# Search over biaxial strain in the (100) plane for a chosen density of BiSBr (Pnma)

The question was at which biaxial strain in the (100) plane the density of BiSBr (Pnma) would be 6.56 g/cm³, with a tolerance of 0.02 g/cm³. It was answered by runs with PBE+D3 in CP2K. The available settings were limited to -4.5, -3, -1.5 and 0 %, and no runs were made at other values.

At 0 %, the starting point, the result was 6.32 g/cm³.

-3 % was tried next and gave 6.55 g/cm³. It had been chosen because the value was too low and because stretching a crystal usually lowers its density. This met the tolerance, and the search stopped after two runs.